**Adjusting the pressure to obtain a given lattice parameter a in CoPd (R-3m)**

I looked for the pressure at which the lattice parameter a of CoPd (R-3m) reaches 2.615 Å, within 0.001 Å, by calculating it with PBEsol in VASP 6.6.1. Only 0, 1.5, 3, 4.5 and 6 GPa can be used as settings.

I started at 0 GPa, which gives 2.637 Å. At this point the result was too high. It is known that pressure usually shortens the lattice parameters, so the next run used 1.5 GPa and gave 2.631 Å. A straight line through the last two runs reaches the target at about 5.5 GPa. The nearest available setting is 6 GPa, which gives 2.615 Å. That is close enough to the target of 2.615 Å, and no further runs were needed.